For ScGaO3 (R32), we ask which pressure gives a mean nearest-neighbour distance of 1.94 Å, with a tolerance of 0.01 Å, and answer it with PBEsol+D3(BJ) runs in the unnamed plane-wave code. Runs can be performed at 0, 4, 8 and 16 GPa, but not at any intermediate setting.

We start at 0 GPa, which gives 1.98 Å. Because pressure usually brings the atoms closer together, a value that is too high points toward 4 GPa. That run gives 1.97 Å. A linear estimate from the last two results points to about 16.0 GPa, so we run at 16 GPa and obtain 1.94 Å. This is within the tolerance, so the search ends here after three runs.